Finding the biaxial strain in the (0001) plane that gives NaNbSe2 (P6_3/mmc) a chosen in-plane stress

Here we search for the biaxial strain in the (0001) plane that gives NaNbSe2 (P6_3/mmc) an in-plane stress of -1.71 GPa, to within 0.40 GPa. The calculations are done with PBEsol, using VASP 6.6.1. To answer this, we work with a short list of settings: -2.4, -1.2, +1.2 and +2.4 %. No other settings can be used for the runs.

The search starts at +1.2 %, where the result is 1.82 GPa. The value so far is too high. We know that more stretching needs more tensile stress, so the next setting should lie on the side this points to. We try -1.2 %, which gives -1.95 GPa. Because this is within the tolerance, the search is finished after two runs.